This memo tracks a search on CuBiI2Br2 (P2/m). The pressure is varied until the lattice parameter a is 6.1963 Å within 0.0200 Å. All runs use PBE+D3(BJ) in GPAW. The calculations cover 0, 1.5, 3, 4.5 and 6 GPa. No other settings are available.

Start at 0 GPa. Result: 6.4849 Å. The last result was too high. The next step follows because pressure usually shortens the lattice parameters. It is 1.5 GPa, which gives 6.2949 Å.

Still short of the target. We continue in the same direction to 3 GPa and get 6.2009 Å. That meets the target of 6.1963 Å within the tolerance. No further runs are needed.